# Finding a crystal with a specified electron affinity among films that contain oxygen

The goal is a crystal with an electron affinity of 5.019 eV, within 0.100 eV. The candidates are 16 films that contain oxygen. We compute them one after another with PBE+D3 in SIESTA. Structural relaxation preceded these calculations and used PBE. The following table lists the band gap of every candidate from earlier calculations.

| candidate | crystal structure | film | band gap (eV) |
|---|---|---|---|
| Si2SeO3(001) | – | 7 Å, Se at the surface | 2.470 |
| Al2O3(10-11) | R-3c | 6.0 Å | 4.759 |
| SiGeO4(110) | C222_1 | 10.1 Å | 3.802 |
| SiO2(001) | – | 7 Å, O at the surface | 3.745 |
| Mg4CdO5(010) | Immm | 6.6 Å | 2.186 |
| SnO2(0001) | P3_221 | 8.5 Å | 1.782 |
| AlInO3(010) | Cc | 6.1 Å | 2.017 |
| AlInCdO4(11-20) | R3m | 5.0 Å | 0.848 |
| In2O3(0001) | R-3c | 9.8 Å | 1.377 |
| InGaZnO4(11-20) | R3m | 6.7 Å | 1.565 |
| NaLaSeO(11-20) | R3m | 12.0 Å | 1.928 |
| CsClO4(001) | F-43m | 16.2 Å | 5.375 |
| Ga2O3(100) | C2/m | 18.2 Å | 1.923 |
| In2Si2O7(110) | C2/m | 10.5 Å | 1.978 |
| Si2SO3(001) | – | 7 Å, S at the surface | 2.953 |
| Mg2As2O7(110) | C2/m | 15.5 Å | 3.140 |

Previous results on films that contain oxygen indicate that the electron affinity is mostly smaller where the band gap is larger. The search relies on this trend.

The first candidate is Si2SeO3(001). Its electron affinity comes out as 3.796 eV. The value lies below the target, so we move to a smaller band gap. In2O3(0001) has 1.377 eV and gives 5.072 eV. With this result inside the tolerance, the search identifies this crystal and stops.